Target: a mean nearest-neighbour distance of 2.5037 Å for GaInAsP (Cm), within 0.0030 Å, reached by adjusting the share of As replaced by Sb. Method: PBEsol, in VASP 6.6.1. Calculations are available only at the following settings: 0, 33.3, 66.7 and 100 %.

Starting at 66.7 %, the result is 2.4819 Å. The result falls short of the target. With only one run the direction is unclear, so 33.3 % is tried as a second point and gives 2.4752 Å.

This went the wrong way. A run on the opposite side, at 100 %, gives 2.5044 Å. With this the target of 2.5037 Å is met within the tolerance, and the search is complete. Between the runs, an interpolation places the exact value of 2.5037 Å near 99.0 %.